Using rev-vdW-DF2 in VASP, I looked for the biaxial strain in the (0001) plane that brings the volume per atom of WMoTe4 (P-6m2) to 25.038 Å³, to within 0.030 Å³. I should say that runs are possible at -1.5, -1, -0.5 and 0 % and at nothing in between.

The first run was at 0 %, with a result of 25.408 Å³. The value so far is too high. Since stretching a crystal usually gives it more volume, the next setting belongs on the side that corrects this, so I tried -1 %, which gives 25.035 Å³. That meets the target within the tolerance, so there was no need to go further. In all, the search used two runs. An interpolation between the runs suggests that exactly 25.038 Å³ would be reached near -0.992 %.